### Choosing the biaxial strain in the (001) plane for a target mean nearest-neighbour distance in CoNi2IrSi4 (Pm)

For CoNi2IrSi4 (Pm), we search for the biaxial strain in the (001) plane that gives a mean nearest-neighbour distance of 2.3119 Å, with a tolerance of 0.0020 Å. The calculations use PBEsol in VASP. You can pick from -3, -1.5, 0, +1.5 and +3 %, and no other settings are possible for the runs.

The first setting is 0 %, which gives 2.2940 Å. A value that is too low has to be corrected, and because stretching a crystal usually moves its atoms apart, the correction means going to +3 %. That run gives 2.3128 Å.

This value is close enough to the target, and we stop after two runs. For the record, interpolation between runs gives about +2.86 % for exactly 2.3119 Å.